Crystals that contain zirconium: looking for a suitable mean nearest-neighbour distance

I looked for one of 9 crystals that contain zirconium with a mean nearest-neighbour distance of 2.10 Å within 0.02 Å, calculating the candidates one by one with r2SCAN in the unnamed plane-wave code. We already have the mean atomic mass for all of them, as listed here.

```
candidate	structure	mean atomic mass (u)
ZrS2	Fd-3m	51.78
ZrTiSi	R3m	55.73
Zr4AlSiN2	P-6m2	56.00
ZrWN	P4/nmm	96.36
ZrTi2O	Cmmm	50.74
ZrTi2VN4	C2/m	36.74
ZrSe2	P4_2/nmc	83.06
Zr2AsP3S12	Pm	40.83
ScZrN2	P4/mmm	41.05
```

For crystals that contain zirconium, previous results suggest that where the mean atomic mass is higher, the mean nearest-neighbour distance is mostly larger too. I let that guide the search. For ScZrN2, the first candidate, the mean nearest-neighbour distance came out as 2.27 Å. Being above the target, this pointed towards a lower mean atomic mass, so I took ZrTi2VN4 next, with a mean atomic mass of 36.74 u, and got 2.09 Å. This crystal fits the target, so no further candidates needed checking.